**Adjustment of strain along [001] under uniaxial stress to set the minimum direct gap of GeO2 (rutile)**

The aim was to find the strain along [001] under uniaxial stress at which the minimum direct gap of GeO2 (rutile) reached 3.542 eV, within 0.020 eV. This was answered with GLLB-SC calculations in GPAW 26.7.0. The structures used here came from an earlier relaxation with PBEsol. Only the settings -1.5, -0.75, 0, +0.75 and +1.5 % were available for the runs.

The search began at +0.75 %, which gave 3.349 eV.

The result fell short of the target, but a single run gave no direction. A second run at −0.75 % gave 3.540 eV. That met the target of 3.542 eV within the tolerance, so the search stopped.